The question is at which biaxial strain in the (001) plane the density of Zr2CN (C2/m) reaches 6.730 g/cm³, within 0.020 g/cm³. I answered it with PBE calculations in VASP. My runs are limited to 0, +1.2, +2.4 and +3.6 %, with nothing in between.

First I tried 0 %. That gives 6.862 g/cm³. So far the value is too high. We know that stretching a crystal usually lowers its density, so the next setting I tried was +2.4 %. It gave 6.620 g/cm³.

A linear estimate from the last two runs gives roughly +1.3 %, so the next run was at +1.2 %, the closest I can do, with 6.740 g/cm³. That falls inside the tolerance, and the search took three runs in total.

To sum up, here is each run in the sequence I carried them out:

| strain (%) | density (g/cm³) |
|---|---|
| 0 | 6.862 |
| 2.4 | 6.620 |
| 1.2 | 6.740 |